The search seeks, among 8 single layers, one with an ionisation energy of 4.998 eV to within 0.060 eV, calculating each candidate in turn with r2SCAN+rVV10 in VASP.

The band gap of each candidate, known from earlier calculations, is listed below.

| candidate | band gap (eV) |
|---|---|
| GeH | 1.575 |
| BAs | 0.980 |
| BSb | 0.447 |
| Hf2TiS6 | 1.048 |
| BN | 5.176 |
| BP | 1.094 |
| CdBr2 | 3.942 |
| Sc2Ge2Se5 | 1.084 |

Candidates are selected according to a trend among single layers: earlier results show that a larger band gap mostly goes with a higher ionisation energy.

The first calculation, of BN, yields 6.036 eV. Too high, so the search turns to a smaller band gap, choosing GeH (1.575 eV), which gives 5.004 eV. This crystal meets the criterion, and the search concludes after two runs.